Selecting from tin-doped crystals by substitution energy

Search over 12 tin-doped crystals for a substitution energy of 1.72 eV, within 0.30 eV. One PBEsol calculation per candidate, run in VASP 6.6.1.

From earlier calculations, the change in volume per atom of each candidate is known:

| candidate | crystal structure | defect | change in volume (%) |
|---|---|---|---|
| Ti3Sb | Pm-3n | Sn-doped, cell of 32 atoms | 0.2 |
| ZrHfTiN3 | P3m1 | Sn-doped, +3% biaxial strain in the (0001) plane, cell of 24 atoms | 1.6 |
| Li6Tl5Cd | P3m1 | Sn-doped, cell of 36 atoms | -0.2 |
| LaInPd2 | P6_3/mmc | Sn-doped, cell of 32 atoms | 0.1 |
| Al2Fe | I4/mmm | Sn-doped, cell of 27 atoms | 2.4 |
| GaAlAs2 | P3m1 | Sn-doped, −0.8% biaxial strain in the (0001) plane, cell of 36 atoms | 0.9 |
| GaBO3 | R-3c | Sn-doped, cell of 40 atoms | 6.5 |
| Hf2TiN3 | I4/mmm | Sn-doped, cell of 30 atoms | 0.9 |
| Cr2AlC | P6_3/mmc | Sn-doped, cell of 32 atoms | 1.6 |
| Li2NbBiO6 | R3 | Sn-doped, cell of 40 atoms | -1.0 |
| Al2Cu | P-3m1 | Sn-doped, cell of 27 atoms | 2.6 |
| PtBi2 | P31m | Sn-doped, cell of 27 atoms | -0.4 |

In earlier results for tin-doped crystals, change in volume per atom and substitution energy mostly rise together: a larger change in volume per atom goes with a higher substitution energy. The next candidate is chosen on that basis.

The search starts at Sn-doped PtBi2, which gives a substitution energy of -0.16 eV.

Below target. Next is Sn-doped GaAlAs2, with a larger change in volume per atom of 0.9 %: 1.66 eV.

The result is close enough to 1.72 eV, and the search ends with this crystal.